A crystal with a given volume per atom among crystals of space group Fm-3m

Which of 14 crystals of space group Fm-3m has a volume per atom of 5.82 Å³, within 1.00 Å³? The volume per atom is calculated with PBE in VASP, one candidate at a time. Each candidate comes with its mean atomic mass, which is already known:

```
candidate,mean atomic mass (u)
MnSn3,102.8
IrGeF6,47.4
CsBa3,136.2
Mg3B,20.9
MoH6,14.6
K3CoF6,29.0
La3N,107.7
AlGe6S,61.9
Ti3Br,55.9
Sr3B,68.4
Ti3H,36.2
Mg3C,21.2
WF3,60.2
AgRhI6,121.5
```

For crystals of space group Fm-3m, earlier results link mean atomic mass and volume per atom: where the mean atomic mass is higher, the volume per atom is mostly larger. This trend guides the choice.

We start with Ti3Br and obtain 17.43 Å³. Too high, so we move to a lower mean atomic mass. For K3CoF6, with 29.0 u, the result is 16.55 Å³. Above the target: the next choice is MoH6, with a lower mean atomic mass of 14.6 u, giving 5.21 Å³. This is the crystal sought. It was found after three runs.